At which biaxial strain in the (0001) plane does AlBPN (P3m1) have a mean nearest-neighbour distance of 1.7858 Å? Tolerance 0.0008 Å. Runs use PET-MAD-S 1.6 in UPET. The available settings are 0, +0.8, +1.6 and +2.4 %. Nothing in between can be run.

First calculation at 0 % gives 1.7803 Å.

So far the value is too low. We know that stretching a crystal usually moves its atoms apart. That points to +1.6 %, which gives 1.7913 Å.

By a straight line through the last two points, the target lies at about +0.80 %. The run at +0.8 %, the closest setting available, gives 1.7859 Å.

+0.8 % works. Value 1.7859 Å, on target. Three runs in all.